## Screening phosphorus-doped crystals for a given change in volume per atom

Using the unnamed code with r2SCAN+D3(BJ)-ATM, the change in volume per atom is calculated for candidates from 10 phosphorus-doped crystals, one at a time, until one reaches -2.76 % within 0.20 %.

The distance to the site's neighbours of each candidate is known from earlier calculations and is listed below.

| candidate | crystal structure | defect | mean distance to neighbours (Å) |
|---|---|---|---|
| Ga2TeS2 | I4_1md | P-doped, cell of 30 atoms | 2.3272 |
| Bi2TeI | R-3m | P-doped, cell of 32 atoms | 2.7308 |
| HgSe | R3m | P-doped, −1.2% biaxial strain in the (111) plane, cell of 32 atoms | 2.4423 |
| BaRuO3 | P6_3/mmc | P-doped, cell of 30 atoms | 2.0627 |
| As2Te3 | R-3m | P-doped, cell of 35 atoms | 2.8274 |
| ZnGeO3 | R3c | P-doped, cell of 40 atoms | 2.1879 |
| CsCuC2 | P4_2/mmc | P-doped, cell of 32 atoms | 1.6257 |
| Cd3SeS2 | Cm | P-doped, cell of 36 atoms | 2.4997 |
| NbC | rock salt | P-doped, cell of 54 atoms | 2.4159 |
| Cu4O3 | I4_1/amd | P-doped, cell of 28 atoms | 2.1036 |

Previous results show a tendency, within phosphorus-doped crystals, for a larger distance to the site's neighbours to go with a smaller change in volume per atom. This informs the order in which candidates are examined. The search starts with P-doped BaRuO3, which gives 4.27 %. The result lies above the target. The next choice, P-doped Bi2TeI, has a larger distance to the site's neighbours of 2.7308 Å and gives -2.78 %. This crystal is therefore the one being looked for.